Electron affinity across films that contain zinc: locating a match

One candidate at a time, SCAN calculations in VASP give the electron affinity of 9 films that contain zinc until one reaches 3.166 eV, within 0.040 eV. These calculations used structures already relaxed with PBE. For each candidate, earlier calculations have already given the band gap:

```
candidate,crystal structure,film,band gap (eV)
ZnCdBrN(11-20),R3m,6.9 Å,0.746
Mg2ZnCdO4(11-20),P3m1,5.1 Å,1.955
ZnBeSe2(110),I-42d,9.7 Å,2.906
ZnAs(001),Pbca,11.5 Å,0.797
Zn2Cd3TeSe4(010),Cm,6.5 Å,1.861
MgZnSeS(11-20),P3m1,6.1 Å,3.134
ZnS(10-10),P6_3mc,16.7 Å,2.226
Mg2ZnO3(001),Immm,18.1 Å,1.918
LiZnSb(10-10),P6_3mc,15.5 Å,0.398
```

In earlier results on films that contain zinc, band gaps and electron affinities mostly move in opposite directions: a larger band gap, a smaller electron affinity. That guides the choice.

1. The first candidate is Zn2Cd3TeSe4(010). Its electron affinity comes out as 3.966 eV.
2. Too high. A crystal with a larger band gap comes next: MgZnSeS(11-20), at 3.134 eV. It gives 3.168 eV.

Done in two runs: this crystal is the one that was looked for.